This search goes through 11 crystals that contain cadmium, calculating the effective electron mass of each in turn with PBE in GPAW with local orbitals, until one reaches 0.045 mₑ within 0.009 mₑ.

Each candidate's minimum direct gap, known from earlier calculations, is shown in the table.

| candidate | structure | minimum direct gap (eV) |
|---|---|---|
| MgCdGe2O6 | R3 | 2.296 |
| ZnCdGe2O6 | R3 | 1.702 |
| Cd2TeS | P-4m2 | 0.481 |
| Be3Cd5Te8 | Cm | 1.072 |
| Zn5Cd5Se8S2 | Cm | 0.654 |
| MgCdSeS | Cm | 1.619 |
| Cd4Te3Se | P3m1 | 0.349 |
| CdPbSeS | Cm | 1.571 |
| CdPbSeS | R3m | 0.939 |
| Cd5Pb3Te8 | Cm | 1.205 |
| Zn3Cd5Te8 | Cm | 0.686 |

For crystals that contain cadmium, a larger minimum direct gap has mostly gone with a larger effective electron mass in earlier results. The choice is guided by that.

A first calculation, for Zn3Cd5Te8, returns 0.062 mₑ.

Above target, so the search moves to a smaller minimum direct gap: Zn5Cd5Se8S2 at 0.654 eV gives 0.080 mₑ.

This time the rule fails: Zn5Cd5Se8S2 moves away from the target, so more than minimum direct gap is at play. The search proceeds. Since the result exceeds the target, Cd2TeS follows, with a smaller minimum direct gap of 0.481 eV, and yields 0.067 mₑ.

That is too high, so a crystal with a smaller minimum direct gap is next: Cd4Te3Se, whose minimum direct gap is 0.349 eV. It gives 0.050 mₑ.

With a result matching 0.045 mₑ, this crystal is the one looked for. It took four runs.